Dependence of the maximum zone-centre vibration frequency of AlN (P4_2/mnm) on share of Al replaced by Sc

A target maximum zone-centre vibration frequency of 795.28 cm⁻¹, with a tolerance of 4.00 cm⁻¹, is set for AlN (P4_2/mnm). The required share of Al replaced by Sc is located by calculations with PBEsol in VASP. Runs are restricted to 0, 25, 50, 75 and 100 %.

A value of 773.29 cm⁻¹ results from the initial run at 50 %. This is too low, and one run does not show which way to go, so a second run is made at 100 %. It gives 651.34 cm⁻¹.

The search is reversed after a step in the wrong direction, and 25 % is calculated next, giving 795.44 cm⁻¹. The result is close enough to 795.28 cm⁻¹, so the search is ended. In total, three runs were made.